Determination of the pressure that yields a target density in ReWSe2S2 (P3m1)

At which pressure does the density of ReWSe2S2 (P3m1) come to 9.53 g/cm³, within 0.04 g/cm³? This is determined from PBE+D3(BJ) calculations carried out in VASP 6.6.1. Within the present scheme, calculations are possible exclusively at 0, 1.5, 3, 4.5 and 6 GPa.

At 0 GPa, the first calculation yields 8.95 g/cm³. The current value is too low. It is known that pressure raises the density. The search therefore moves to 3 GPa, which yields 9.38 g/cm³. The straight line through the two most recent results meets the target at roughly 4.0 GPa. At 4.5 GPa, the nearest setting that can be used, the calculation gives 9.55 g/cm³. This value meets the target of 9.53 g/cm³ within the tolerance, and no further run is needed.